The aim is to find which of 10 crystals of space group P4/mmm has a maximum zone-centre phonon frequency without LO shift of 214.06 cm⁻¹, within 10.00 cm⁻¹. The maximum zone-centre phonon frequency without LO shift is calculated with PET-MAD-S 1.6 in UPET 0.3.1, one candidate at a time.

Earlier calculations give the volume per atom of each candidate, as listed in the following table.

| candidate | volume per atom (Å³) |
|---|---|
| TaW2Mo3 | 16.17 |
| WTeS6 | 29.19 |
| TaAl6Cu | 15.11 |
| V2PC | 11.52 |
| Ba2SrPbO | 31.22 |
| GaBiN2 | 13.58 |
| GaH2F | 11.29 |
| Cs3Ag2Cl5 | 28.32 |
| K5ICl4 | 33.37 |
| MgPbS2 | 22.91 |

In earlier results for crystals of space group P4/mmm, those with a larger volume per atom mostly had a lower maximum zone-centre phonon frequency without LO shift. The search relies on this trend when choosing candidates. The first candidate is K5ICl4, whose maximum zone-centre phonon frequency without LO shift comes out as 198.26 cm⁻¹. The result lies below the target, so the search turns to Ba2SrPbO, whose volume per atom of 31.22 Å³ is smaller. Its calculated value is 211.75 cm⁻¹. That result is within the tolerance, so this is the crystal that was sought.